The search covers 12 single layers. Goal: an effective electron mass of 0.420 mₑ, within 0.030 mₑ. Each candidate is run separately with PBEsol in GPAW. The band gap of every candidate is known from earlier calculations and listed below.

```
candidate       band gap (eV)
Ge3SnO4                 2.361
PbBi2Te4                0.959
Sn4SeS7                 1.340
MnBiSbTe4               0.321
AlGaTl2Te2Se2           0.789
SiS2                    1.570
BiSbAs2Te3Se3           0.619
SnBi2Te4                0.698
AlGa2In3Te2Se4          1.426
B6SeC3S2                1.108
BaIBr                   4.425
Mo2Te2SeS               1.282
```

Earlier results for single layers show that a larger band gap mostly goes with a larger effective electron mass. This guides the choice.

The first candidate is SnBi2Te4. Its effective electron mass comes out as 0.096 mₑ. Too low. A crystal with a larger band gap comes next: SiS2, at 1.570 eV. It gives 0.275 mₑ. A straight line through the last two results puts the target at a band gap of about 2.276 eV. Closest among those left is Ge3SnO4 (2.361 eV), which gives 0.715 mₑ. The search ends without a match. Judging by the results so far and the rule behind the search, the wanted crystal should have a band gap between 1.570 eV and 2.361 eV. None of the untried candidates falls in that range. The closest result was that of SiS2, at 0.275 mₑ.